### Matching the lattice parameter a of KScHf2O6 (Amm2) to a target by changing the pressure

We search for the pressure that brings the lattice parameter a of KScHf2O6 (Amm2) to 8.03 Å ± 0.01 Å. All runs use PBE in VASP 6.6.1. Runs are possible only at 0, 5, 10 and 15 GPa.

A first calculation at 5 GPa yields 8.14 Å. The last result is too high, and pressure usually shortens the lattice parameters. The next setting is 10 GPa. It yields 8.08 Å. A linear estimate from the last two runs puts the target near 14.2 GPa. We run at 15 GPa, the closest setting, and get 8.03 Å. This value is within the tolerance of the target. The search took three runs in total.